A chosen longitudinal speed of sound sought among crystals of four elements

It was to be found which of 12 crystals of four elements reaches a longitudinal speed of sound of 6.162 km/s, within 0.100 km/s. For this, the candidates were calculated one at a time with GFN1-xTB, using tblite 0.8.0.

Below, each candidate is given with its mean atomic mass, which was known in advance.

\begin{tabular}{lrr}
\hline
candidate & structure & mean atomic mass (u) \\
\hline
Al4GaAs4P & I-4 & 50.83 \\
Si2Ge4SnPb & I-4 & 84.07 \\
Ga6SbAsP4 & Cm & 61.58 \\
Ga3InSbAs3 & Cm & 83.81 \\
Al3Ga3AsP5 & P1 & 43.33 \\
Nb2Mo2SeS5 & Pm & 61.70 \\
Al5GaAs2P4 & Cm & 39.86 \\
Si4GePbN8 & I-4 & 36.02 \\
ZrSi4GeN8 & F-43m & 27.73 \\
Ga4InAs4P & I-4 & 72.44 \\
Ga4In2As3P3 & Cm & 68.85 \\
Ga6BiPO14 & R3m & 40.10 \\
\hline
\end{tabular}

Among crystals of four elements, earlier results indicate that the longitudinal speed of sound is mostly lower where the mean atomic mass is higher. This served as a guide in the search. For Si2Ge4SnPb, the first candidate, the longitudinal speed of sound came out as 4.508 km/s. Too low, so the search moved to a lower mean atomic mass, choosing Ga6SbAsP4 at 61.58 u. It gave 5.032 km/s. To bring the result up, Al3Ga3AsP5 was taken next, as its mean atomic mass of 43.33 u is lower. It gave 5.829 km/s. The last two results, joined by a straight line, reach the target at a mean atomic mass of about 35.70 u. The candidate nearest to this, Si4GePbN8 (36.02 u), gave 7.179 km/s. A straight line through the last two results puts the target at a mean atomic mass of about 41.53 u. Of the candidates left, Ga6BiPO14 comes nearest (40.10 u), and it gave 5.001 km/s. From a straight line through the last two results, a mean atomic mass of about 37.93 u would be needed. Al5GaAs2P4, with 39.86 u, is the closest of those left and gave 6.132 km/s. This agrees with the target of 6.162 km/s within the tolerance, and the search was concluded with this crystal. In total, six runs were made.